At which pressure does the minimum direct gap of Ba2TeO (P3m1) reach 0.98 eV, within 0.02 eV? Calculations with PBE in VASP answer this. The accessible settings are limited to 0, 1.5, 3 and 4.5 GPa.

A first run at 0 GPa yields 1.34 eV. Since the first run, at an extreme setting, came out too high, only the settings on one side remain. Setting 1.5 GPa follows and gives 1.20 eV. By a straight line through the last two results, the target lies at about 3.9 GPa. Run at the nearest setting, 4.5 GPa: 0.98 eV. The result is within the tolerance, so the search stops here, after three runs.

The following table collects each run described, in chronological order.

| pressure (GPa) | minimum direct gap (eV) |
|---|---|
| 0 | 1.34 |
| 1.5 | 1.20 |
| 4.5 | 0.98 |